Goal of this workflow: a mean nearest-neighbour distance of 2.660 Å (within 0.006 Å) for La2Zn6Ge3 (P-62m), reached by adjusting the share of Ge replaced by Sn. Each run is an r2SCAN calculation in VASP. Only the following settings are available for runs: 0, 33.3, 66.7 and 100 %.

We start at 66.7 % and get 2.690 Å. That is too high, and one run does not tell us which way to go, so we try 100 % next. It gives 2.756 Å. We reverse the direction of the search and run at 33.3 %. There the value is 2.672 Å. The last step went the right way but not far enough, so we go further, to 0 %. It gives 2.644 Å. Neither 0 % nor 33.3 % gives a result within the tolerance, although the target 2.660 Å lies between them and no setting sits in between. We report 33.3 % as the closest, with 2.672 Å. Drawing a straight line between the two results suggests the target would be reached near 19 %.